**Locating the shear strain between [11-20] and [0001] at which GaN (wurtzite) attains a required mean nearest-neighbour distance**

This section describes a search for the shear strain between [11-20] and [0001] at which the calculated mean nearest-neighbour distance of GaN (wurtzite) equals 1.9452 Å within 0.0004 Å. All runs used Stillinger-Weber as implemented in LAMMPS. Runs are available at 0, +1.5, +3 and +4.5 % and at no other settings.

A calculation at 0 % gives a value of 1.9538 Å. Since the first run was made at an extreme setting and the value obtained was too high, the remaining settings all lie on one side. Of these, +3 % is the next, and it gives 1.9479 Å.

A linear estimate based on the last two points places the target near +4.4 %. We therefore ran at +4.5 %, the closest setting available, and obtained 1.9452 Å. With the target of 1.9452 Å now matched within the tolerance, the search ends after three runs.